## Search among crystals that contain aluminium for a target maximum zone-centre phonon frequency without LO shift

Sought is the crystal among 10 crystals that contain aluminium with a maximum zone-centre phonon frequency without LO shift of 738 cm⁻¹, within 10 cm⁻¹. The maximum zone-centre phonon frequency without LO shift is calculated one candidate at a time with r2SCAN in the unnamed plane-wave code. From previous calculations, the bulk modulus is available for each candidate. These values are given below.

```
candidate    structure  bulk modulus (GPa)
Al7Cd           P4/mmm                  83
Al4PN3           P-43m                 162
CaAl2Ga2         P-3m1                  51
Al2PN             P3m1                 122
BaAl2           P4/nmm                  26
AlAs       zinc blende                  76
Al2CuAg           P3m1                 108
Al3Cd            P-6m2                  78
ScAl3O6            R-3                 197
Al3CoRh           P3m1                 155
```

In choosing among the candidates, use is made of the observation that, for crystals that contain aluminium, a higher bulk modulus mostly goes with a higher maximum zone-centre phonon frequency without LO shift.

The first candidate is Al2CuAg, with a maximum zone-centre phonon frequency without LO shift of 342 cm⁻¹.

This is too low, so a crystal with a higher bulk modulus is taken next: ScAl3O6, with 197 GPa. It gives 732 cm⁻¹.

With two runs made in total, this crystal is identified as the one sought.